We wish to determine the share of P replaced by Ge for which AlInP2 (P-4m2) has a maximum gap near the Fermi level of 0.440 eV, allowing a tolerance of 0.050 eV. Each trial is a calculation with PBE, carried out in VASP. Only the settings 0, 6.25, 12.5 and 25 % may be used for runs. Intermediate values are not accessible.

Starting at 0 %, we obtain 1.571 eV.

The first run was made at the extreme setting, and the value obtained is too high. Only settings on one side remain, so 6.25 % is taken next. It gives 1.159 eV.

A linear estimate from the last two results places the target near 17.2 %. We therefore run at 12.5 %, the nearest setting available, and obtain 0.554 eV.

We have moved the right way but have not yet gone far enough. A run at 25 % gives 0.298 eV.

No available setting meets the target of 0.440 eV. It lies between the results for the neighbouring settings 12.5 % and 25 %, but both fall outside the tolerance. The nearest result is that for 12.5 %, namely 0.554 eV, and linear interpolation places the target at about 18.1 %.